# Which of the films with (100) faces has the wanted ionisation energy

Among 14 films with (100) faces, one with an ionisation energy of 5.34 eV, within 0.05 eV, is wanted. Calculations with PBEsol in VASP treat one candidate at a time.

Previous calculations supply the band gap for all candidates. They are listed below.

```
candidate	crystal structure	film	band gap (eV)
CdHgS2(100)	Pna2_1	3.6 Å	1.42
BaSrZrTiO6(100)	I-4	11.4 Å	2.85
Cd2Hg3Te3Se2(100)	Imm2	4.5 Å	1.36
In5SbAs4(100)	I-4m2	4.4 Å	1.10
LiGaS2(100)	Pna2_1	16.4 Å	2.45
Y3P3S2O10(100)	–	10 Å, S at the surface	2.80
Hg5Te4S(100)	Imm2	6.8 Å	0.77
AgAuTe(100)	Cmcm	6.6 Å	0.77
Cd3Hg2Se5(100)	I-4m2	8.7 Å	0.95
Ta2ZnO6(100)	P4_2/mnm	4.7 Å	3.48
LiBiTeSe(100)	Pmn2_1	4.5 Å	1.22
AlGaInBiSb4(100)	I-4	12.8 Å	0.57
MgZn2Te2Se(100)	Imm2	6.4 Å	1.70
AlGa2In3P6(100)	C2	18.0 Å	1.17
```

The choice is guided by a trend seen in earlier results for films with (100) faces. In these, the ionisation energy is mostly higher where the band gap is larger.

1. We begin with AlGaInBiSb4(100), which gives 4.88 eV.
2. The result falls short of the target. We therefore turn to AlGa2In3P6(100), whose band gap of 1.17 eV is larger. Its value is 5.33 eV.

With this result the target is met within the tolerance. This crystal is the answer, and the search took two runs.